Goal: find the share of P replaced by As at which GaPO4 (P3_121) has a lattice parameter a of 4.9615 Å, within 0.0040 Å. We use PBEsol calculations in Quantum ESPRESSO. Values are available at 0, 33.3, 66.7 and 100 %. Other settings have no entries.

We start at 100 %. This gives 4.9889 Å.

At the end setting of the first run, the value was too high. So the search can only move one way. 33.3 % comes next, with a result of 4.9601 Å. The target is met within the tolerance. The search ends after two runs.